### Matching a target formation energy within crystals that contain lead

Among 11 crystals that contain lead, we searched for one with a formation energy of −0.626 eV/atom, within 0.100 eV/atom, calculating the formation energy with WC in SIESTA 5.4.2 for one candidate at a time. Prior calculations supplied the mean nearest-neighbour distance for the candidates, which is tabulated as follows.

| candidate | mean nearest-neighbour distance (Å) |
|---|---|
| SnPbTeSe (R3m) | 3.07 |
| BaPbF6 (R-3m) | 2.20 |
| Pb2SO (R-3m) | 2.71 |
| PbS (rock salt) | 2.97 |
| TiCrPb2O6 (P4/mmm) | 2.09 |
| Pb2TeSe (P4/mmm) | 3.16 |
| SrTi2PbO6 (P4mm) | 2.07 |
| ZrSnPb2O6 (Pmm2) | 2.13 |
| HgPbS2 (P3m1) | 2.61 |
| BaPb3 (R-3m) | 3.40 |
| HfPbO2F2 (R3m) | 2.17 |

Earlier results for crystals that contain lead showed that those with a larger mean nearest-neighbour distance mostly had a higher formation energy. This trend guided the choice of candidates. For HfPbO2F2, calculated first, the formation energy came out as −2.933 eV/atom. The result fell short of the target, so a candidate with a larger mean nearest-neighbour distance was calculated next. For Pb2TeSe, with 3.16 Å, the result was −0.469 eV/atom. A linear estimate based on the last two results gave a mean nearest-neighbour distance of about 3.10 Å. The candidate SnPbTeSe, with 3.07 Å, was closest and resulted in −0.456 eV/atom. Contrary to the guiding tendency, the result for SnPbTeSe moved away from the target. Factors other than the mean nearest-neighbour distance evidently played a role, and the search continued. As the result was too high, PbS followed, with a smaller mean nearest-neighbour distance of 2.97 Å. It gave −0.650 eV/atom. The search among crystals ended here, as this candidate matched the target within the tolerance.